At what strain along [010] under uniaxial stress does the minimum direct gap of AlGa4As5 (Imm2) reach 1.131 eV, to within 0.008 eV? We answer this with r2SCAN calculations in GPAW 26.7.0. Calculations are available only at 0, +0.75, +1.5 and +2.25 %, so the answer has to be one of these settings.

Starting at 0 %, we find 1.295 eV.

Starting from the end of the range gave a value that was too high. That leaves settings on one side only. With +0.75 % the result is 1.250 eV.

Fitting a straight line to the last two runs puts the target at about +2.73 %. We take +2.25 %, as close as we can get, and find 1.135 eV.

We have thus reached 1.131 eV within the tolerance, and the search finishes here.